At which strain along [100] under uniaxial stress does FeNiB2 (Amm2) have a mean nearest-neighbour distance of 1.961 Å, within 0.001 Å? To find out, we run PBE calculations in VASP 6.6.1 at several settings. Here the available settings are -1.5, -0.75, 0, +0.75 and +1.5 %, and results exist for no others.

We begin at 0 % and obtain 1.963 Å. As the value we have is too high, we use the fact that stretching a crystal usually moves its atoms apart to decide where to go next. This points to −1.5 %, for which the calculation gives 1.958 Å.

Drawing a straight line through the last two results, we expect the target near −0.60 %. We therefore run at −0.75 %, the closest available setting, and obtain 1.961 Å. This is within the tolerance, so the search ends here after three runs.